We asked at which share of S replaced by Se the band gap of LiGaS2 (I-42d) reaches 3.37 eV, to within 0.05 eV, and answered this with HSE06 calculations in the unnamed code. Runs could be performed only at 0, 25, 50, 75 and 100 %.

The first run, at 25 %, gives 3.89 eV. The result is too high, but with only one point the direction of change is unknown. A second run at 50 % gives 3.66 eV. The linear estimate based on the last two runs is about 82 %. At 75 %, the nearest setting available, the result is 3.37 eV. With this, the target of 3.37 eV is met within the tolerance, and the search is finished after three runs.